The aim is to find which of 14 crystals that contain gallium has a band gap of 1.8 eV, to within 0.1 eV. The band gap is calculated with rSCAN in VASP 6.6.1, one candidate at a time. The geometries were taken from an earlier relaxation with PBEsol.

Each candidate is listed below together with its mean atomic mass, which is already known.

| candidate | structure | mean atomic mass (u) |
|---|---|---|
| AlGa2InAsP3 | Imm2 | 56.14 |
| AlGa3O6 | Cm | 33.21 |
| Mn3GaCo3Ge | P4mm | 60.50 |
| Al2Ga2AsN3 | Pm | 38.79 |
| Sc2GaInO6 | P-3m1 | 37.04 |
| Ga2Cu | P4/mmm | 67.66 |
| AlGa2P3 | P3m1 | 43.23 |
| Ga5InAs4N2 | Pm | 65.93 |
| CaGa2CdPd | P4/nmm | 79.67 |
| GaInO3 | Cm | 46.51 |
| LuGaO3 | P6_3/mmc | 58.54 |
| Sc2GaIn2N5 | R3m | 45.93 |
| YGaN2 | P-4m2 | 46.66 |
| AlGa4As3P2 | R3m | 59.26 |

Earlier results for crystals that contain gallium show that those with a higher mean atomic mass mostly have a smaller band gap. This trend, which holds for crystals that contain gallium, guides the choice of candidates. First, Sc2GaIn2N5 is calculated, giving a band gap of 1.4 eV. Since the result falls short of the target, AlGa2P3 is chosen next for its lower mean atomic mass of 43.23 u. Its value is 1.9 eV. That is within the tolerance: AlGa2P3 gives 1.9 eV, and two runs were needed in all.